Using PBEsol in VASP, we compute the effective electron mass of 11 crystals that contain tin one by one until a candidate reaches 0.49 mₑ within 0.01 mₑ. The following table collects the minimum direct gap of each candidate as obtained in earlier calculations.

```
candidate       structure  minimum direct gap (eV)
Zn4SnS6                Cc                     1.18
HfSnPb2O6            Amm2                     2.33
Ge2SnO4              Pbam                     1.92
ZnCdSnO4             Pmma                     0.57
Si7SnC8             F-43m                     1.35
CdSnSeS               R3m                     1.20
Sn2TeO5              C2/c                     1.41
SnSiO4           P2_12_12                     2.48
Mg3ZnSi2Sn2O12         P1                     2.42
ZrHf2SnO8           I-42m                     3.77
Mg2SiSnAs4            I-4                     1.02
```

In earlier results for crystals that contain tin, crystals with a larger minimum direct gap mostly show a larger effective electron mass. The search relies on this trend.

For ZrHf2SnO8, the first candidate, the calculation gives 0.86 mₑ.

To bring the value down, we move to Ge2SnO4, which has a smaller minimum direct gap (1.92 eV). Its result is 0.49 mₑ.

The crystal thus meets the target of 0.49 mₑ, and no further candidate is needed.